## Search for a target volume per atom among crystals that contain gallium

Among 15 crystals that contain gallium, one with a volume per atom of 27.7 Å³ within 0.7 Å³ is sought. Candidates are calculated one after another using r2SCAN+rVV10 in the unnamed plane-wave code.

For each candidate, the mean atomic mass is available in advance:

\begin{tabular}{lrr}
\hline
candidate & structure & mean atomic mass (u) \\
\hline
ScGa3GeTe7 & P3m1 & 101.7 \\
Ga3Sb2As3N4 & P3m1 & 61.1 \\
YGaP2 & P3m1 & 55.1 \\
GaB2As2P & Amm2 & 45.4 \\
YSc4GaN6 & Cmmm & 35.2 \\
Ga3AsN2 & Cmc2\_1 & 52.0 \\
GaNi4Ge3 & Im-3m & 65.3 \\
Ga2NCl & P-6m2 & 47.2 \\
AlGa2BN4 & Cm & 29.2 \\
Ga3GeBiTe7 & P3m1 & 115.3 \\
VGa3O7 & R3m & 33.8 \\
GaInAs2 & P3m1 & 83.6 \\
GaAlP2 & P3m1 & 39.7 \\
GaInS2 & P6\_3mc & 62.2 \\
Ga3InGeTe7 & P3m1 & 107.5 \\
\hline
\end{tabular}

Earlier calculations on crystals that contain gallium indicate that mean atomic mass and volume per atom mostly rise together: a higher mean atomic mass usually accompanies a larger volume per atom. The candidates are chosen accordingly.

1. The first candidate is YGaP2, with a volume per atom of 25.5 Å³.
2. This is too low, so a crystal with a higher mean atomic mass is taken next: GaNi4Ge3, whose mean atomic mass is 65.3 u. It gives 12.3 Å³.
3. Against the expected trend, GaNi4Ge3 gives a result further from the target. The mean atomic mass is evidently not the only factor, and the search goes on. As the result falls short of the target, the next candidate has a higher mean atomic mass. This is Ga3GeBiTe7, at 115.3 u, which gives 28.7 Å³.
4. A linear estimate from the last two results puts the target near a mean atomic mass of 112.3 u. The nearest remaining candidate is Ga3InGeTe7, at 107.5 u, which yields 28.0 Å³.

With its result inside the tolerance, this crystal is the one sought, and no further candidates are examined.